**A target minimum direct gap among crystals that contain lutetium**

The search covers 10 crystals that contain lutetium and seeks a minimum direct gap of 4.583 eV, within 0.100 eV. The minimum direct gap of each candidate is calculated separately with HSE06@PBE in GPAW. The structures were taken from an earlier relaxation with PBE.

The following table gives the known mean atomic mass of every candidate.

```
candidate  structure  mean atomic mass (u)
KLuTeSe         Pmm2                 105.2
Lu2SO2         P-3m1                  82.8
LuYO3            R32                  62.4
Lu3GaO6           Cm                  69.1
LuYAl2O6        Pmma                  41.4
Lu2AlGaO6         Cm                  54.3
LaLuAl2O6      I-42m                  46.4
Lu2ZnS4       spinel                  77.7
RbLuSe2         R-3m                 104.6
LaLuO3          P3m1                  72.4
```

Among crystals that contain lutetium, a higher mean atomic mass mostly goes with a smaller value of minimum direct gap, according to earlier results. The search makes use of this.

1. Starting with LuYAl2O6, the minimum direct gap is found to be 6.352 eV.
2. To bring the value down, the next candidate is LuYO3, with a higher mean atomic mass of 62.4 u. Its result is 6.224 eV.
3. Too high a value calls for a higher mean atomic mass, so Lu2SO2 (82.8 u) follows. It gives 4.223 eV.
4. A straight line through the previous two results reaches the target at a mean atomic mass of about 79.1 u. Calculating Lu2ZnS4, the closest remaining candidate at 77.7 u, gives 1.736 eV.
5. Contrary to the rule of thumb, Lu2ZnS4 lies further from the target than the previous candidate. Other factors besides the mean atomic mass evidently matter, and the search goes on. Because the result is too low, Lu3GaO6 is calculated next. Its mean atomic mass of 69.1 u is lower, and it yields 4.632 eV.

The crystal therefore meets the requirement, and no further candidate is examined.